It is to be found which of 12 crystals of space group C2/m reaches a minimum optical phonon frequency of 120.1 cm⁻¹ to within 4.0 cm⁻¹. For this, PBEsol calculations in Quantum ESPRESSO are run on one candidate at a time. Below, the candidates are listed together with their volume per atom, known from earlier calculations.

| candidate | volume per atom (Å³) |
|---|---|
| Mg3ZnO4 | 9.440 |
| KHgTe | 34.582 |
| Li2CdGeO4 | 10.245 |
| LiCuO2 | 9.310 |
| Y2ScInN4 | 13.087 |
| MgV2O6 | 13.165 |
| K2BrCl | 32.401 |
| Mg3ZnS4 | 16.975 |
| YSc2InN4 | 12.280 |
| YSc2In3N6 | 12.414 |
| Mg3ZnSe4 | 19.764 |
| TiO2 | 11.828 |

Among crystals of space group C2/m, a larger volume per atom has mostly been found together with a lower minimum optical phonon frequency in earlier results. The choice of the next candidate is guided by this.

A first calculation was made for K2BrCl, giving 60.7 cm⁻¹. The value is too low. The search moves to a smaller volume per atom. For Mg3ZnS4, with 16.975 Å³, the result is 92.2 cm⁻¹. To bring the result up, a candidate with a smaller volume per atom is needed. The next calculation is for Mg3ZnO4, with a volume per atom of 9.440 Å³, and gives 151.3 cm⁻¹. Drawing a straight line through the last two results gives a volume per atom of about 13.418 Å³ for the target. Among those left, MgV2O6 (13.165 Å³) is nearest, and it yielded 91.8 cm⁻¹. The linear estimate based on the last two results is a volume per atom of about 11.393 Å³. Since TiO2, with 11.828 Å³, comes nearest among the remaining candidates, it was chosen, and 120.2 cm⁻¹ was found. With this result, the crystal sought is identified, and the search is stopped.